## The minimum direct gap of Zr2HfO6 (P-3m1) as a function of pressure

Using PBE in Quantum ESPRESSO 7.5, we looked for the pressure at which the minimum direct gap of Zr2HfO6 (P-3m1) comes to 3.715 eV, allowing a deviation of 0.005 eV. The available runs are restricted to 0, 2, 4 and 8 GPa, and intermediate settings were not computed.

We started at 4 GPa, which gives 3.774 eV. The value is above the target, but a single run gives no direction, so we tried 0 GPa next and obtained 3.718 eV. This lies within the tolerance around the target of 3.715 eV, so the search ends after two runs.